Among 12 crystals with the wurtzite structure, one was sought whose bulk modulus came to 54.03 GPa, to within 4.00 GPa. The candidates were calculated one by one with PW91, using SIESTA 5.4.2. For each candidate, the volume per atom was available from previous calculations, as the table shows.

```
candidate	volume per atom (Å³)
ZnSe	23.381
AlP	21.159
BP	12.038
HgSe	29.727
SiSn	28.317
GaP	21.233
InSb	36.847
ZnO	12.228
InAs	29.779
WN	11.951
InP	26.766
MgO	12.339
```

Previous results had indicated that, among crystals with the wurtzite structure, a larger volume per atom usually meant a lower bulk modulus, and candidates were chosen with this in view.

The first crystal calculated was GaP. Its bulk modulus came out at 74.71 GPa. As the value was above the target, ZnSe was calculated next, having a larger volume per atom, 23.381 Å³. It gave 64.81 GPa. By a linear estimate through the last two results, the target lay at a volume per atom of about 25.720 Å³. Of those not yet calculated, InP, at 26.766 Å³, came closest. It gave 60.58 GPa. A straight line through the last two results put the target at a volume per atom of about 32.008 Å³. Of the candidates left, InAs came nearest, at 29.779 Å³, and it gave 48.50 GPa. A straight line through the two most recent results met the target at a volume per atom of about 28.400 Å³. Since SiSn came nearest with 28.317 Å³, it was taken next and gave 55.73 GPa. This result met the target of 54.03 GPa within the tolerance, so the crystal sought had been identified after five runs.